To find a crystal with an elastic constant C11 of 51.5 GPa, within 7.0 GPa, among 8 crystals of two elements, the candidates are calculated successively with MACE-MPA-0 in MACE 0.3.16. Earlier calculations provide the volume per atom for every candidate, as given in the following table.

| candidate | structure | volume per atom (Å³) |
|---|---|---|
| PtBi2 | I4/mmm | 25.835 |
| AlMo | R-3m | 15.446 |
| AlSb | Pa-3 | 27.781 |
| NiCu2 | fluorite | 14.078 |
| CuI | zinc blende | 28.159 |
| MgIn3 | Cu3Au type | 25.135 |
| FePd3 | Cu3Au type | 14.805 |
| SiPb3 | R3m | 35.790 |

The choice is guided by a trend in earlier results for crystals of two elements: those with a larger volume per atom mostly show a lower elastic constant C11.

1. The search begins with SiPb3, whose elastic constant C11 is calculated to be 43.6 GPa.
2. Being too low, this value points to a crystal with a smaller volume per atom. AlSb, with 27.781 Å³, is calculated next and gives 79.8 GPa.
3. The result lies above the target. A candidate with a larger volume per atom is therefore selected, namely CuI, at 28.159 Å³, and its calculation yields 49.3 GPa.

With this value, the crystal meets the target of 51.5 GPa and the search is complete after three runs.